We ask at which strain along [001] under uniaxial stress the transverse strain of MoP2 (C2/m) reaches 0.346 %, within 0.070 %. We answer this with LDA calculations in CP2K. Calculations are available only at -2.4, -1.2, +1.2 and +2.4 %.

We start at -2.4 %. This gives 0.752 %. The current result is too high. It is known that a crystal that is stretched in one direction usually shrinks across it. This points to +1.2 %, which yields -0.321 %.

We draw a straight line through the last two results. It reaches the target at about -1.0 %. At -1.2 %, the nearest option, we obtain 0.358 %. This agrees with the target within the tolerance, and the search ends.

The full sequence of runs is summarized below.

| strain (%) | transverse strain (%) |
|---|---|
| -2.4 | 0.752 |
| 1.2 | -0.321 |
| -1.2 | 0.358 |